In this example, the question is which of 11 crystals that contain selenium has a band gap of 0.36 eV, within 0.09 eV. We calculate the band gap for one candidate at a time, using HISS+SOC in the unnamed plane-wave code. For the geometry, the structures were taken as relaxed earlier with r2SCAN. We already know the mean atomic mass of all candidates. It is listed below.

```
candidate,mean atomic mass (u)
ZnCu2GeSe4 (I-4),73
AgSbSe (Pnma),103
PbSe2 (I4/mcm),122
ZnGaAuSe3 (Cm),95
Cu2ZnSnSe4 (I-4),78
ZnCd2Se3 (P3m1),88
Mg2GaCuSe4 (I-42m),62
ZnGaCuSe3 (Cm),73
Ag2HgGeSe4 (I-42m),101
ZnSe (R3m),72
Cu2HgGeTeSeS2 (Cm),84
```

What do earlier results for crystals that contain selenium tell us? Mostly, a higher mean atomic mass goes together with a smaller band gap, and we will let this guide the choice.

Starting with Mg2GaCuSe4, the calculation yields 2.62 eV.

The value lies above the target. A crystal with a higher mean atomic mass is therefore next: PbSe2, whose mean atomic mass is 122 u. It gives 0.17 eV.

Because the result is too low, we choose AgSbSe, whose mean atomic mass of 103 u is lower. Its result is 0.72 eV.

So far the search has not found a match. From the results and the rule that guided the search, the crystal we want should have a mean atomic mass between 103 u and 122 u, yet none of the remaining candidates falls in that range. The closest result came from PbSe2, with 0.17 eV.